Out of 13 crystals that contain indium, which has a minimum optical phonon frequency of 46 cm⁻¹, within 2 cm⁻¹? I computed candidates one after another with MACE-MPA-0 in MACE.

Earlier calculations give the bulk modulus of each candidate:

| candidate | structure | bulk modulus (GPa) |
|---|---|---|
| AlInCdO4 | R3m | 144 |
| In2Ni3Ag | P-6m2 | 91 |
| AlGaIn2Sb4 | Amm2 | 46 |
| InAgO2 | R-3m | 96 |
| Eu2Al3In | R-3m | 46 |
| YScIn2N4 | C2/m | 140 |
| Y3InN | Pm-3m | 84 |
| Ga2InSb3 | R3 | 46 |
| Ga2In2Sb3P | R3m | 46 |
| Al2Ga3InN6 | P3m1 | 162 |
| InNi2Sn | Heusler | 109 |
| In2SbP | P3m1 | 50 |
| In5As4P | Cm | 56 |

The choice uses a trend from earlier results for crystals that contain indium: where the bulk modulus is higher, the minimum optical phonon frequency is mostly higher too.

Starting with InAgO2: 74 cm⁻¹. Since the value is too high, the next candidate is AlGaIn2Sb4, whose bulk modulus is lower (46 GPa). Result: 36 cm⁻¹. Linear estimate: the target sits at a bulk modulus near 59 GPa. Of the remaining candidates, In5As4P (56 GPa) is closest, giving 51 cm⁻¹. A linear estimate from the last two points gives a bulk modulus of about 53 GPa. In2SbP (50 GPa) is nearest and gives 46 cm⁻¹. It matches 46 cm⁻¹, which ends the search after four runs.